**Finding the strain along [0001] under uniaxial stress at which NbN (WC type) reaches a given uniaxial stress**

The question is at which strain along [0001] under uniaxial stress the uniaxial stress of NbN (WC type) reaches 4.7 GPa, within 0.6 GPa. I answered it with MACE-MPA-0 calculations in MACE. The available settings for runs are -1, -0.5, +0.5 and +1 %, and no others.

I started at −1 %, which gives −6.8 GPa. The value so far is too low. Since more stretching needs more tensile stress, the next run was −0.5 %, which gave −3.3 GPa. From a straight line through the last two points, the target falls at about +0.64 %. At +0.5 %, the nearest setting, the result is 3.3 GPa. Since the last step helped but not enough, the next setting is +1 %, which gives 6.5 GPa. No setting reaches the target of 4.7 GPa within the tolerance. The target lies between the results for +0.5 % and +1 %, which are neighbouring settings, but neither result is close enough. The closest is +0.5 %, at 3.3 GPa. A straight line between the two results reaches 4.7 GPa at about +0.72 %.